We look for the thickness of a film with (110) faces that gives GaSb (zinc blende) an ionisation energy of 4.590 eV, within 0.009 eV. Each run is an LDA calculation in SIESTA. The structures used here come from an earlier relaxation with PBE, which is another method. You can run the calculation at 4.4, 8.8, 13.2 and 17.6 Å, but at no other setting.

First we calculate at 17.6 Å. This gives 4.566 eV.

The first setting was at the edge of the range. Its result is too low. The remaining settings all lie on one side of it. Next comes 8.8 Å, which gives 4.648 eV.

The target lies between the results at 8.8 Å and 17.6 Å. So we try 13.2 Å, which lies between them. The result is 4.588 eV.

This is within the tolerance, so the search ends.